The task: find, among 13 crystals of four elements, one with a band gap of 1.45 eV, to within 0.07 eV. Each candidate is calculated separately with PBEsol in GPAW with local orbitals. These calculations start from structures relaxed with PBE.

Each candidate has a known mean atomic mass, as follows:

```
candidate    structure  mean atomic mass (u)
CuAuHgI4          P222                   138
BaSrTi2O6       P4/mmm                    42
AlGa3As2P2        Pmm2                    56
Sc2BeP2Se        P-6m2                    40
BaNb2P2O11        R-3m                    35
NaLiBi2O6         Cmmm                    54
Ge2Te2SeS         C2/m                    85
MgCd2Te2Se        P3m1                    97
In3AsPN           P3m1                    77
KVCu2Se4          Ama2                    67
GaIn2Au3Sb2       Pmm2                   142
InCu3AgBi        P-6m2                   104
NaLiNb2O6         Cmmm                    31
```

Earlier results for crystals of four elements show that a higher mean atomic mass mostly goes with a smaller band gap. This guides the choice.

The search begins with Sc2BeP2Se, which gives 0.44 eV.

Too low. We move to a lower mean atomic mass and pick NaLiNb2O6, whose mean atomic mass is 31 u. This gives 1.42 eV.

The target of 1.45 eV is met by NaLiNb2O6, with 1.42 eV.